Goal: find the pressure that gives Al2Sb4As3P3 (P3m1) a lattice parameter c of 24.17 Å, to within 0.06 Å. Each run is a PBE+D3(BJ) calculation in VASP 6.6.1. We can only run the calculations at 0, 1, 2, 3 and 4 GPa.

We start at 0 GPa. The result is 25.49 Å. Because pressure usually shortens the lattice parameters, a result that is too high calls for a move toward 2 GPa. That run gives 24.46 Å. From the last two runs, a straight line hits the target at roughly 2.6 GPa. At 3 GPa, the closest setting, the result is 24.29 Å. A straight line through the last two runs reaches the target near 3.7 GPa. The closest available setting is 4 GPa, which gives 24.14 Å. This is within the tolerance, so the search ends.